Finding the strain along [100] under uniaxial stress that gives Ti2NbC2N (I4mm) the wanted volume per atom

Here the target is a volume per atom of 10.045 Å³ for Ti2NbC2N (I4mm), within 0.010 Å³, and the quantity we vary is the strain along [100] under uniaxial stress. Calculations are done with PBEsol in VASP. Keep in mind that calculations are available only at -4.5, -3, -1.5 and 0 %, so the answer has to be one of these settings.

The first run, at 0 %, gives 10.127 Å³. So far the result is too high. Recall that stretching a crystal usually gives it more volume. Following that, we try −1.5 % next and obtain 10.045 Å³. This is within the tolerance, so the search stops here.